This section searches for the strain along [11-20] under uniaxial stress that brings the band gap of BeO (wurtzite) to 10.194 eV, to within 0.010 eV, using G0W0@PBE calculations in VASP. Before these calculations, the structures were relaxed with PBEsol. Calculations can be run only at the settings 0, +1, +2 and +3 %, so the answer has to be taken from among these values.

A first run is made at 0 %. It gives 10.379 eV. The first run used a setting at one end of the available range, and its result was too high. Only settings on one side of it remain, so the next run uses +2 %, which gives 10.199 eV. This meets the target of 10.194 eV within the tolerance, and no further runs are needed.